For 10 crystals of space group R3m, the minimum direct gap is calculated successively with LDA in SIESTA until one is found with a value of 2.8 eV, within 0.1 eV.

The mean nearest-neighbour distances of the candidates are known from previous calculations and are given below.

| candidate | mean nearest-neighbour distance (Å) |
|---|---|
| InBi2SbS6 | 2.71 |
| Zr2BrN2Cl | 2.34 |
| ZrHfPb2O6 | 2.11 |
| Cd5Te4S | 2.67 |
| Si6GeSn | 2.39 |
| Al5AsP4 | 2.36 |
| Ga5AsP4 | 2.35 |
| In5AsP4 | 2.54 |
| Sc2HgTe2S2 | 2.61 |
| Hf2BrN2Cl | 2.31 |

In crystals of space group R3m, a larger mean nearest-neighbour distance has usually been associated with a smaller minimum direct gap. This observation, limited to crystals of space group R3m, guides the order in which candidates are examined.

For Si6GeSn, the first candidate, the minimum direct gap is found to be 0.2 eV. As the result is too low, ZrHfPb2O6 is chosen next, its mean nearest-neighbour distance of 2.11 Å being smaller. It produces 2.8 eV. Accordingly, this is the crystal sought, and no further candidates need to be examined.